# Finding the pressure that gives Ca (fcc) a chosen phonon-limited resistivity at 300 K

For Ca (fcc), I searched for the pressure that gives a phonon-limited resistivity at 300 K of 7.6 μΩ cm within 0.3 μΩ cm, using calculations with r2SCAN in the unnamed code. Only 0, 0.5, 1 and 2 GPa could be used as settings in my runs.

My first run, at 0 GPa, gave 5.9 μΩ cm. The starting setting was already at the limit of the range, and the value was too low, so only one direction was left to search. The run with 0.5 GPa gave 6.3 μΩ cm. Using the last two runs for a linear estimate, I expected the target at roughly 2.13 GPa. At 2 GPa, the closest setting I had, the result was 8.4 μΩ cm. From a linear estimate based on the last two runs, the target should be at about 1.43 GPa. I ran the closest available setting, 1 GPa, and got 6.9 μΩ cm. Neither 1 GPa nor 2 GPa gives a result within the tolerance of the target, although the target of 7.6 μΩ cm lies between their results and the two settings are neighbours. The best I could get was 6.9 μΩ cm with 1 GPa. A straight line between the two results reaches the target at roughly 1.47 GPa.